# Locating the shear strain between [0001] and [11-20] at which ScAlN2 (R-3m) reaches a set mean nearest-neighbour distance

For ScAlN2 (R-3m), which shear strain between [0001] and [11-20] brings the mean nearest-neighbour distance to 2.0993 Å, within 0.0020 Å? Each trial is a PBEsol calculation in Quantum ESPRESSO. The available settings are 0, +1.12, +2.25 and +3.38 %. There are no runs at any other setting.

Starting point: 0 %, which gives 2.1107 Å.
Too high at an extreme setting means the search can only move one way. The next run uses +2.25 % and returns 2.0892 Å.
Draw a straight line through the last two points: it hits the target near +1.2 %. We take +1.12 %, the closest setting, and get 2.1000 Å.
+1.12 % gives 2.1000 Å, which meets the target of 2.0993 Å. That took three runs.